The task here is to find, among 11 crystals that contain carbon, a crystal whose Debye temperature is 367.1 K within 20.0 K. Each candidate is calculated in turn with PET-OMat-S in UPET. The following table gives the volume per atom for each candidate. All values come from earlier calculations.

| candidate | structure | volume per atom (Å³) |
|---|---|---|
| TaSiC2 | P-4m2 | 12.40 |
| Si5SnC6 | R3 | 11.36 |
| Hf2TaNbC2N2 | R3m | 11.60 |
| TaNb3C4 | R-3m | 11.38 |
| Ta4VC5 | R-3m | 10.81 |
| Zn3Ge3B2C2 | P-6m2 | 13.27 |
| LuFe2B2C | I4/mmm | 10.76 |
| SiC5N8 | R-3m | 6.94 |
| TaSiC2 | Pm | 12.39 |
| Mn4BC | P4/mcc | 8.71 |
| Cr4GaTlC2 | P-6m2 | 12.30 |

Earlier results for crystals that contain carbon show that those with a larger volume per atom mostly have a lower Debye temperature. We use this to guide the choice among the candidates.

1. Our first calculation is for LuFe2B2C, and the result is 478.4 K.
2. This is too high, so the next candidate should have a larger volume per atom. We take Hf2TaNbC2N2, with a volume per atom of 11.60 Å³, and obtain 510.8 K.
3. Contrary to the rule of thumb, Hf2TaNbC2N2 takes us further from the target. The volume per atom evidently does not decide the matter alone, and we continue. To bring the value down, the next candidate is TaSiC2 (P-4m2), with a larger volume per atom, namely 12.40 Å³. Its result is 391.5 K.
4. We are above the target, so a crystal with a larger volume per atom comes next. For Zn3Ge3B2C2, with 13.27 Å³, the value is 372.9 K.

This value lies within the tolerance of the target, so this crystal is the one we were looking for.